Search over pressure for a target lattice parameter a of LiH3CO3 (Pna2_1)

The pressure is sought at which the lattice parameter a of LiH3CO3 (Pna2_1) comes to 9.7178 Å, to within 0.0070 Å. Runs use PET-OMat-S+D3(BJ) with UPET 0.3.1. The answer is limited to the computed settings, which are 0, 1, 2 and 4 GPa.

The search begins at 0 GPa with a result of 9.8561 Å.

So far the value is too high. It is known that pressure usually shortens the lattice parameters. Accordingly 1 GPa is tried next and yields 9.8156 Å.

The last two results, joined by a straight line, point to about 3.4 GPa. At 4 GPa, the nearest setting, the result is 9.7193 Å.

With this run the target of 9.7178 Å is reached within the tolerance, after three runs in all.